Finding a target band gap among crystals that contain gallium

The goal is to find, among 10 crystals that contain gallium, one with a band gap of 0.295 eV ± 0.040 eV. Each candidate is calculated with PBEsol in VASP 6.6.1.

Earlier calculations give the following values of volume per atom for the candidates.

\begin{tabular}{lrr}
\hline
candidate & structure & volume per atom (Å³) \\
\hline
Ga3BiSbP & Cm & 26.31 \\
GaAuHg2Te4 & I-4 & 31.97 \\
Al2Ga2BiAs3 & Fmm2 & 24.79 \\
AlGa3In2Sb5As & Cm & 29.51 \\
YGaN2 & C2/m & 12.23 \\
GaTlS2 & I4/mcm & 22.87 \\
Ga3As2N & P3m1 & 18.76 \\
Y2Sc6AlGaN10 & P1 & 11.46 \\
Ga2InHg3C3 & P-62m & 17.48 \\
Y5GaN6 & P-6m2 & 15.97 \\
\hline
\end{tabular}

Earlier results for crystals that contain gallium show that those with a larger volume per atom mostly have a smaller band gap. This guides the choice of the next candidate.

The search begins with YGaN2, whose band gap is 1.486 eV. The result is above the target. We move to a larger volume per atom and try Ga3BiSbP (26.31 Å³), which gives 0.000 eV. A straight line through the last two results puts the target at a volume per atom of about 23.51 Å³. Of the remaining candidates, GaTlS2 comes nearest (22.87 Å³) and gives 0.494 eV. Joining the last two results by a straight line gives a volume per atom of about 24.26 Å³. Al2Ga2BiAs3, with 24.79 Å³, is nearest among those left and yields 0.286 eV. This crystal matches the target of 0.295 eV, and the search ends after four runs.